For Al5GaAs3P3 (P3m1), the biaxial strain in the (0001) plane required to bring the density to 3.21 g/cm³, within 0.01 g/cm³, was established by a series of PET-OMat-S calculations with UPET. Runs can be performed only at the settings -2, -1, 0, +1 and +2 %, and no intermediate values are accessible.

A first run at 0 % gave 3.26 g/cm³.

The value obtained so far was too high. Since stretching a crystal usually lowers its density, the search moved to +1 %, which gave 3.21 g/cm³.

With this value, the target is reproduced within the tolerance, and the search was terminated.